**Finding a crystal with a wanted mean nearest-neighbour distance among crystals that contain iridium**

Among 14 crystals that contain iridium, we want one with a mean nearest-neighbour distance of 2.7288 Å, accepting a deviation of up to 0.0200 Å. The candidates are run one by one with PBEsol in VASP 6.6.1. The mean atomic mass is already known for each candidate and is listed in the table below.

```
candidate           mean atomic mass (u)
NiIr3 (P-6m2)                        159
Cu5Ir3 (Cmm2)                        112
TiCo3Ir3Mo (P-4m2)                   112
Pt3IrSi2Ge2 (Pm)                     122
ScHfIr4 (F-43m)                      165
NiIrGe (Pmn2_1)                      108
IrRu6 (P-3m1)                        114
Co4Ni2PtIrSi8 (Cm)                    60
Al5Ni2Cu2Ir (Cm)                      57
YIr3B2 (P6/mmm)                      115
Al5CoIr (Cm)                          55
PtIr (R-3m)                          194
Ir3RuO8 (R-3)                         67
Ir7Si2Ge2 (P3m1)                     141
```

Among crystals that contain iridium, a higher mean atomic mass has mostly gone together with a larger mean nearest-neighbour distance in earlier results. That trend helps decide which candidate to try next. Our first calculation was for Ir7Si2Ge2. Its mean nearest-neighbour distance is 2.4442 Å. That is too low, so the next candidate should have a higher mean atomic mass. We chose PtIr, whose mean atomic mass is 194 u, and it gives 2.7321 Å. The result lies close enough to 2.7288 Å, which makes this crystal the one we wanted. The search ended after two runs.